We search 15 crystals that contain oxygen for an electronic permittivity of 6.428, allowing 0.100. One candidate at a time is calculated with r2SCAN in the unnamed code.

Before the search, the minimum direct gap of each candidate is known from previous calculations, as listed below.

```
candidate	structure	minimum direct gap (eV)
Ge3Se4O2	P1	1.86
WPb2O5	C2/m	3.59
Ba3BPO3	P6_3/mmc	2.02
YClO	P4/nmm	5.61
TiGeO4	Cmmm	1.71
LaAlO3	R-3c	4.44
SnO2	Pbca	2.03
PbTiO3	P4mm	3.18
Sr2MgWO6	I4/m	3.47
BaZrO3	I4/mcm	3.74
K2TaSbO6	Fm-3m	3.40
Ca2SiO4	I4/mmm	5.71
ScAlO3	Cm	3.61
BaCaSO	Cmcm	2.64
SiO2	C222_1	6.33
```

The choice of candidate rests on a trend from earlier results for crystals that contain oxygen. Those with a larger minimum direct gap mostly show a lower electronic permittivity.

1. We start with LaAlO3 and obtain 4.399.
2. Below the target: the next choice is Ge3Se4O2, with a smaller minimum direct gap of 1.86 eV, giving 6.382.

That meets the tolerance. The search ends here after two runs.